# Finding the strain along [1-100] under uniaxial stress that gives GeC (R-3m) a chosen lattice thermal conductivity at 300 K

For GeC (R-3m), the lattice thermal conductivity at 300 K depends on the strain along [1-100] under uniaxial stress. The search seeks a lattice thermal conductivity at 300 K of 93.7 W/(m K), within 0.7 W/(m K). The calculations use UPET with PET-MAD-S 1.6. Calculations are available only at 0, +1, +2 and +3 %.

A first calculation at 0 % yields 103.5 W/(m K).

A result that is too high at an extreme setting leaves settings on one side only. The search therefore continued with +2 %. This run gave 93.7 W/(m K).

This is close enough to the target. The search took two runs in all.